This section follows a search for the biaxial strain in the (001) plane at which the minimum direct gap of Ba2HfTiO6 (Fm-3m) equals 2.32 eV within 0.01 eV, using PBEsol in VASP. We cannot choose the setting freely, because runs are possible only at 0, +0.75, +1.5 and +2.25 %.

A first calculation at 0 % yields 2.38 eV. Since the first run, made at the end of the range, gave a value that was too high, every setting that could lower it lies on the same side. We take +0.75 % next and find 2.32 eV. This meets the target. The setting sought is +0.75 %, with 2.32 eV, found after two runs.